Suppose a Young's modulus of 41 GPa is required, within 4 GPa. Which of 10 crystals that contain lanthanum provides it? We calculate candidates one at a time, using VASP with PBEsol. Before starting, we collect the mean nearest-neighbour distance of each candidate from earlier calculations in a table.

| candidate | mean nearest-neighbour distance (Å) |
|---|---|
| LaEuO3 (P3m1) | 2.368 |
| LaAlSi (I4_1md) | 2.703 |
| NaLi2LaSb2 (P-3m1) | 2.907 |
| LaTl (CsCl type) | 3.394 |
| LaY3S4 (Pm-3m) | 2.779 |
| La2HfPbO6 (R-3) | 2.175 |
| LaSb (rock salt) | 3.225 |
| LaCu (CsCl type) | 3.109 |
| LaSc2AlO6 (R3) | 2.014 |
| LaNbO4 (C2/c) | 1.974 |

To guide the choice, we use a trend from earlier results for crystals that contain lanthanum: those with a larger mean nearest-neighbour distance mostly have a lower Young's modulus.

We begin with LaSc2AlO6 and obtain 228 GPa. To bring the result down, the search picks a crystal with a larger mean nearest-neighbour distance: LaSb (3.225 Å). It gives 79 GPa. Too high, then. Next is LaTl, whose mean nearest-neighbour distance of 3.394 Å is larger, and it yields 44 GPa. With this crystal the search ends after three runs.